The target is a maximum zone-centre phonon frequency without LO shift of 467.99 cm⁻¹, within 20.00 cm⁻¹. The candidates are 11 crystals that contain titanium. Each run uses PET-OMAD-S in UPET on one candidate. Previous calculations provide the mean nearest-neighbour distance of all candidates. The table below lists them.

```json
[
  {"candidate": "TiNb2Ru3", "structure": "P4/mmm", "mean nearest-neighbour distance (Å)": 2.6736},
  {"candidate": "Sr2TiSnO6", "structure": "P4/mmm", "mean nearest-neighbour distance (Å)": 2.1201},
  {"candidate": "TiTaCuRu", "structure": "F-43m", "mean nearest-neighbour distance (Å)": 2.6731},
  {"candidate": "ZrHfTi2N2", "structure": "Amm2", "mean nearest-neighbour distance (Å)": 2.1272},
  {"candidate": "TiMo5N6", "structure": "C2/m", "mean nearest-neighbour distance (Å)": 2.1361},
  {"candidate": "Ti2VC3", "structure": "I4/mmm", "mean nearest-neighbour distance (Å)": 2.0849},
  {"candidate": "TiNb2N3", "structure": "P-6m2", "mean nearest-neighbour distance (Å)": 2.1808},
  {"candidate": "Ti2NbVSi8", "structure": "Amm2", "mean nearest-neighbour distance (Å)": 2.4708},
  {"candidate": "TiS2", "structure": "P4_2/mnm", "mean nearest-neighbour distance (Å)": 2.3515},
  {"candidate": "TiWN", "structure": "P4/nmm", "mean nearest-neighbour distance (Å)": 2.1622},
  {"candidate": "TiTa2WSi4", "structure": "Pmm2", "mean nearest-neighbour distance (Å)": 2.6123}
]
```

The choice of candidates is guided by earlier results. For crystals that contain titanium, those with a larger mean nearest-neighbour distance mostly have a lower maximum zone-centre phonon frequency without LO shift.

The first candidate is Ti2VC3. Its maximum zone-centre phonon frequency without LO shift comes out as 713.66 cm⁻¹.

The result is too high. So the search turns to a larger mean nearest-neighbour distance. The choice is Ti2NbVSi8, at 2.4708 Å. Its result is 471.95 cm⁻¹.

The result matches the target of 467.99 cm⁻¹ within the tolerance. The search ends with this crystal.